The task is to find, among 16 crystals of 5 elements, a crystal whose mean nearest-neighbour distance is 2.559 Å, to within 0.030 Å. Each candidate is calculated in turn with r2SCAN in the unnamed code. The following table lists the candidates together with their mean atomic mass, which is already known.

```
candidate               mean atomic mass (u)
BaCaScTaO6 (F-43m)                        50
In2B2SbAsN2 (R3m)                         59
Cu2HgSiSe3S (Cm)                          78
BaSrCa2Nb2O9 (P-3m1)                      42
Ga4Cu2P2SeS3 (C2)                         54
Al2Ga3InAs4P2 (Cm)                        62
AlGa2In3Sb4P2 (C2)                        88
Li2AlInSeS3 (P1)                          41
Al12Ni2Rh6Ir3Ru (Fmm2)                    72
Lu3ScAl2Ga2O12 (R3)                       48
CaMgGaAgSe4 (I-4)                         70
Mg3Zn2HgSe2S4 (Cm)                        58
Sr2Ca2BiSbO (I4mm)                        86
Sr2Cu2SeSF2 (P4mm)                        56
Sc2Al4GaInO12 (P-1)                       29
AlGa4InAs3P3 (P1)                         62
```

Among crystals of 5 elements, earlier results show a general pattern: where the mean atomic mass is higher, the mean nearest-neighbour distance is mostly larger as well. This helps guide the search.

Our first choice is BaCaScTaO6, and its mean nearest-neighbour distance turns out to be 2.170 Å. That is too low, so the next candidate should have a higher mean atomic mass: Al12Ni2Rh6Ir3Ru, at 72 u. It gives 2.541 Å. That is close enough to 2.559 Å, and the search ends with this crystal.